## On the biaxial strain in its plane required for a chosen band gap in GeSb2Te4 (single layer)

This study identifies, by calculation, the biaxial strain in its plane required for the band gap of GeSb2Te4 (single layer) to equal 0.309 eV within 0.020 eV. All runs use PBE as implemented in GPAW 26.7.0 with local orbitals. The geometries used here were obtained from earlier relaxations with PBEsol. The search is restricted to the discrete settings -0.75, 0, +0.75 and +1.5 %.

The first calculation, at 0 %, gives 0.441 eV.

The value so far is above the target. To establish the direction of change, a second run is made at -0.75 %, returning 0.522 eV.

A linear estimate based on the last two runs places the target near +1.22 %. The closest setting available is +1.5 %, which yields 0.280 eV.

The runs at 0 % and +1.5 % lie on either side of the target, so +0.75 % is tried next and yields 0.361 eV.

The target of 0.309 eV is bracketed by the neighbouring settings +0.75 % and +1.5 %, but both results lie outside the tolerance. The best available setting is +1.5 %, which gives 0.280 eV, and a straight-line interpolation puts the target at approximately +1.23 %.